The task is to pick, from 11 tantalum vacancies in crystals that contain silicon, a crystal whose defect formation energy is 4.1 eV, give or take 0.1 eV. Each candidate is calculated in turn with PET-MAD-S 1.6, using UPET 0.3.1.

Earlier calculations give us the outward shift of the neighbours of every candidate. These values are collected in the following table.

\begin{tabular}{lrrr}
\hline
candidate & crystal structure & defect & mean outward shift of neighbours (Å) \\
\hline
TiTaSi2 & P-6m2 & Ta vacancy, cell of 35 atoms & -0.10 \\
Ta3NbSi4C8 & P3m1 & Ta vacancy (site 1 of 3), cell of 47 atoms & 0.11 \\
TaSi2 & P6\_222 & Ta vacancy, cell of 26 atoms & -0.05 \\
Ta2Si & I4/mcm & Ta vacancy, cell of 23 atoms & -0.02 \\
ZrTa3Si2 & Pmc2\_1 & Ta vacancy (next to 4 Si, 7 Ta and 4 Zr), cell of 23 atoms & 0.00 \\
HfTa2Si6 & C222 & Ta vacancy, cell of 35 atoms & -0.05 \\
Ti3TaSi2Ge2 & Pmmm & Ta vacancy, cell of 31 atoms & -0.07 \\
YTaBe2Si2 & P-3m1 & Ta vacancy, cell of 23 atoms & -0.05 \\
TaSi4C5 & P3m1 & Ta vacancy, cell of 39 atoms & 0.04 \\
Ta5Si3 & I4/mcm & Ta vacancy (11-fold site), cell of 31 atoms & -0.04 \\
TaSi2C3 & P3m1 & Ta vacancy (site 1 of 2), cell of 47 atoms & 0.04 \\
\hline
\end{tabular}

Earlier calculations on tantalum vacancies in crystals that contain silicon show a trend that guides our choice: crystals of this kind with a larger outward shift of the neighbours mostly have a higher defect formation energy. We begin the search with the Ta vacancy in YTaBe2Si2. The result is 2.2 eV. Too low, so next comes the Ta vacancy in TaSi4C5 with a larger outward shift of the neighbours of 0.04 Å, giving 4.1 eV. This matches the target of 4.1 eV, so this crystal is the one we were looking for. The search took two runs.